At which strain along [0001] under uniaxial stress does the mean nearest-neighbour distance of ZrN (NiAs type) come to 2.304 Å, within 0.001 Å? Calculations with rev-vdW-DF2 in CP2K 2026.2 are used to answer this. No runs can be made at settings other than -1, -0.5, 0, +0.5 and +1 %.

The initial run is at 0 %. It gives 2.299 Å. The value so far is too low. Since stretching a crystal usually moves its atoms apart, the next setting is +1 %, which gives 2.305 Å. This meets the target within the tolerance. The search ends after two runs.